Adjustment of biaxial strain in the (110) plane to reach the required volume per atom of InAgSe2 (P-4m2)

For InAgSe2 (P-4m2), the biaxial strain in the (110) plane is varied until the volume per atom equals 27.02 Å³ within 0.03 Å³. Each run is a PBEsol calculation in GPAW 26.7.0. The accessible settings are limited to -1.5, 0, +1.5 and +3 %.

Starting at 0 %, the calculation gives 27.22 Å³. The current value is too high. Since stretching a crystal usually gives it more volume, the next run uses -1.5 %. It gives 27.01 Å³.

The result meets the target of 27.02 Å³ within tolerance. The search ends after two runs. Interpolated between runs, the value would be exactly 27.02 Å³ at roughly -1.43 %.